We look for the biaxial strain in the (001) plane at which the density of Hf5Se4S6 (Cm) equals 6.985 g/cm³, allowing a tolerance of 0.020 g/cm³. The answer comes from calculations with PBE+D3(BJ) in VASP. For this question, results exist at -3, -2, -1 and 0 % only.

The search starts at 0 %, and the value there is 6.822 g/cm³. Because stretching a crystal usually lowers its density, a result that is too low tells us which side to search on. The next run uses -1 % and gives 6.934 g/cm³.

Going on in the same direction, the next calculation is at -2 %. It gives 7.051 g/cm³. Between -2 % and -1 %, two adjacent settings, the computed value passes 6.985 g/cm³, but neither result is within the tolerance. -1 % is the closer one, with 6.934 g/cm³. Interpolating linearly, the target would be reached at about -1.4 %.